Among 11 crystals of space group P3m1, we look for one whose density equals 9.171 g/cm³ within 0.200 g/cm³. VASP calculates the density at the PBEsol level for one candidate at a time. The table below lists the known mean atomic mass of each candidate.

| candidate | mean atomic mass (u) |
|---|---|
| TaCrN2 | 65 |
| ZnCd2CuO4 | 52 |
| TaNbSi2C4 | 47 |
| Hg6TeSeS4 | 128 |
| Ba3SrTaNbS9 | 71 |
| Sc3Al2GaN6 | 29 |
| Zn2CdHg3S6 | 86 |
| Zn5SnS6 | 53 |
| Au4Pd5Sn3 | 140 |
| Mg6Se5S | 48 |
| MnZnCd2O4 | 51 |

For crystals of space group P3m1, earlier results link a higher mean atomic mass to a higher density in most cases, and the search follows this trend.

The first candidate is Au4Pd5Sn3, with a density of 13.759 g/cm³. The result exceeds the target. We move to a lower mean atomic mass and take Zn2CdHg3S6 (86 u), which yields 6.182 g/cm³. Below target. Next comes Hg6TeSeS4, with a higher mean atomic mass (128 u), and the result is 7.735 g/cm³. After three runs, the search stops with no hit. The rule that guides it points to a mean atomic mass from 128 u to 140 u, and the remaining candidates all lie outside that window. Hg6TeSeS4 comes closest, with 7.735 g/cm³.